## Screening of crystals of space group P3m1 for a chosen elastic constant C44

Among 12 crystals of space group P3m1, I searched for one whose elastic constant C44 is 9 GPa to within 2 GPa. Each candidate was calculated separately with PET-OMAD-S in UPET 0.3.1. Earlier calculations provide the mean nearest-neighbour distance for all candidates. I list them here.

```
candidate   mean nearest-neighbour distance (Å)
Al3SbAsP                                 2.4469
Zn3CdTeS3                                2.3859
Al3CuPt                                  2.4835
Ag2ICl                                   2.6185
ZrHfNbN3                                 2.2180
CaMg2BiAs                                2.8162
AlWCN                                    1.9522
MgHg2SeS2                                2.5124
ZrSi3Ge3C                                2.2294
GaB2SbAs2                                2.1955
Mg6Te2SeS3                               2.5204
CaMgTe2                                  2.8467
```

I guide the choice by a trend seen in earlier results for crystals of space group P3m1: those with a larger mean nearest-neighbour distance mostly have a lower elastic constant C44. Starting candidate: Al3SbAsP, result 30 GPa. The result is above the target. Next came Mg6Te2SeS3, with a larger mean nearest-neighbour distance of 2.5204 Å, which gave 10 GPa. This crystal is the one I was looking for.